Our question is simple to state: what biaxial strain in the (001) plane brings the volume per atom of CoNiSi2 (Pmn2_1) to 11.92 Å³, to within 0.02 Å³? Calculations with PET-MAD-S 1.6 in UPET will tell us. Runs are available at -1, 0, +1 and +2 % and at no other settings.

The first run, at 0 %, gives 11.66 Å³. A value that is too low can be corrected with some basic physics: stretching a crystal usually gives it more volume. So we move to +2 %. This gives 11.92 Å³. That is within the tolerance, and no further runs are needed.